At which share of Si replaced by Ge does the distance to the site's neighbours of ZrTi3Si8 (Amm2) reach 2.507 Å, within 0.002 Å? r2SCAN calculations in the unnamed plane-wave code answer this. Calculations are available only at 0, 4.17, 6.25 and 12.5 %.

Starting at 6.25 %, the run gives 2.542 Å. Above target, direction unknown: a run at 12.5 % gives 2.549 Å. Wrong direction: the next run is at 0 %, on the other side, giving 2.508 Å. The result lies within the tolerance, and the search stops here.

Below is a list of all runs, in the order in which they were made.

```json
[
  {"share replaced (%)": 6.25, "mean distance to neighbours (Å)": 2.542},
  {"share replaced (%)": 12.5, "mean distance to neighbours (Å)": 2.549},
  {"share replaced (%)": 0, "mean distance to neighbours (Å)": 2.508}
]
```